The aim of this series of runs is to find the share of Zn replaced by Cd at which the density of Mg4Zn3O7 (C2/m) reaches 5.068 g/cm³, within 0.040 g/cm³. Each run is an r2SCAN calculation in the unnamed plane-wave code. Calculations in this data set can be run only at 0, 33.3, 66.7 and 100 %, and no intermediate settings are available.

The search begins at 66.7 %, where the result is 5.602 g/cm³. This is too high, and a single run does not show which way to move, so a second run is made at 0 %, which gives 5.071 g/cm³. With this the search was complete, since the result is within the tolerance.